The question is at which biaxial strain in the (001) plane the volume per atom of Rb2S (antifluorite) reaches 38.32 Å³, within 0.08 Å³. This is answered by calculations with PBEsol in GPAW. Apart from -1.6, -0.8, 0, +0.8 and +1.6 %, no settings are accessible to the runs.

Starting at 0 %, the result is 37.54 Å³. The value so far is too low. Since stretching a crystal usually gives it more volume, the next run uses +0.8 %, which gives 37.93 Å³. The linear estimate based on the last two points is about +1.60 %. Since +1.6 % is the nearest setting that can be used, it was run next and yields 38.33 Å³. That lies within the tolerance, and no further runs were needed.

For reference, the complete set of runs is given below, in the order in which they were performed.

| strain (%) | volume per atom (Å³) |
|---|---|
| 0 | 37.54 |
| 0.8 | 37.93 |
| 1.6 | 38.33 |